**Progress on screening crystals that contain arsenic by volume per atom**

The aim here is to find, among 15 crystals that contain arsenic, one with a volume per atom of 16.3 Å³ to within 0.6 Å³. Each candidate gets its own PBEsol calculation in VASP, one after the other.

Each candidate's mean atomic mass is known in advance, and the list is below.

```
candidate      structure  mean atomic mass (u)
Ca6As2IBr3Cl2       Pmm2                  59.1
AlAs2N3               Cm                  36.5
Al5Sb3As2            R3m                  65.0
AlIn2SbAs2          P3m1                  88.0
SrCaFe4As4          Cmmm                  65.1
Ag6AsPS6              R3                  67.5
SrAs2O6            P-31m                  37.1
ZnOsAs2              R3m                 101.4
Al2Ga3Sb2As3         R3m                  73.1
TiMn6Al3As3        P-6m2                  52.6
La4SbAs3           Pm-3m                 112.8
VFeAs2            Pmn2_1                  64.2
Ta3As5            P4/mmm                 114.7
Co2Pd2BiSbAs2       Pmm2                 101.4
In4SbAs2N           Pmm2                  93.1
```

In earlier results for crystals that contain arsenic, those with a higher mean atomic mass have tended to show a larger volume per atom, and we use that to choose the next candidate.

First up is SrAs2O6, with a volume per atom of 12.6 Å³. That is too low, so we moved to a crystal with a higher mean atomic mass: TiMn6Al3As3, at 52.6 u. It gives 13.5 Å³. The result is below the target, so the next pick has a higher mean atomic mass. That is VFeAs2, with 64.2 u, and it gives 14.2 Å³. The value is too low, so we went for Al2Ga3Sb2As3, which has a higher mean atomic mass of 73.1 u. It gives 25.2 Å³. The straight line through the last two results reaches the target at a mean atomic mass of about 65.9 u, so SrCaFe4As4, with 65.1 u, is next. It comes out at 16.5 Å³. This is the one we were looking for, found after five runs.